Tuning the minimum direct gap of BaTiO3 (Amm2) by shear strain between [001] and [010]

Find the shear strain between [001] and [010] at which BaTiO3 (Amm2) has a minimum direct gap of 2.666 eV, within 0.020 eV. The runs use WC in SIESTA. All crystal structures had first been relaxed with HSE06. Only the settings 0, +1.8, +3.6 and +5.4 % can be used for runs.

The first run, at 0 %, gives 2.839 eV. Since the first run sat at the end of the range and came out too high, the search can move in one direction only. Step: +1.8 %, giving 2.777 eV. By a straight line through the last two runs, the target lies at about +5.0 %. Running +5.4 %, the closest available, yields 2.535 eV. The last two runs, joined by a straight line, meet the target at about +3.5 %. At +3.6 %, the nearest setting, the result is 2.680 eV. This lies within the tolerance, so the search ends after four runs.